It is asked which of 15 films that contain nitrogen has a minimum direct gap of 1.72 eV, within 0.10 eV. The minimum direct gap is calculated with r2SCAN in the unnamed code for one candidate at a time.

Values of the mean nearest-neighbour distance are available from earlier calculations for all candidates and are summarised in the following table.

| candidate | crystal structure | film | mean nearest-neighbour distance (Å) |
|---|---|---|---|
| MgZn2N2(11-20) | P-3m1 | 8.3 Å | 2.0423 |
| Al3InN4(11-20) | P3m1 | 6.4 Å | 1.8546 |
| Sc3GaIn2N6(010) | C2/m | 14.4 Å | 2.1575 |
| Sc4AlInN6(010) | C2/m | 14.0 Å | 2.1136 |
| YGaIn2N4(010) | Cm | 3.6 Å | 1.9544 |
| NbN(110) | I4_1md | 17.5 Å | 2.1805 |
| Y2GaInN4(11-20) | R-3m | 6.7 Å | 2.1009 |
| ScN(001) | rock salt | 11.3 Å | 2.1983 |
| InN(11-20) | wurtzite | 7.2 Å | 2.1000 |
| CdGeN2(010) | Pna2_1 | 13.7 Å | 1.9293 |
| Sc4AlN5(100) | I4/m | 13.9 Å | 2.0980 |
| SrN6(010) | Fddd | 11.5 Å | 1.3795 |
| Al5GaN6(10-10) | P31m | 9.4 Å | 1.8422 |
| GeN2(001) | Pa-3 | 7.0 Å | 1.6206 |
| AlGaAsN(11-20) | P3m1 | 10.6 Å | 2.0241 |

The choice is guided by a trend seen in earlier results for films that contain nitrogen: among them, a larger mean nearest-neighbour distance mostly goes with a smaller minimum direct gap. As the first candidate, InN(11-20) is taken. Its minimum direct gap comes out as 0.80 eV. To raise the result, a crystal with a smaller mean nearest-neighbour distance is required, and CdGeN2(010), with 1.9293 Å, is selected. It gives 1.42 eV. From a straight line through the two most recent results, a mean nearest-neighbour distance of about 1.8467 Å is expected to meet the target. The next candidate is Al5GaN6(10-10), whose mean nearest-neighbour distance of 1.8422 Å comes closest, and the result is 3.36 eV. A crystal with a larger mean nearest-neighbour distance is needed because the last value is too high. The choice falls on Al3InN4(11-20) (mean nearest-neighbour distance 1.8546 Å), which gives 1.82 eV. For Al3InN4(11-20), a value of 1.82 eV is found, which lies within the tolerance, and the search ends after four runs.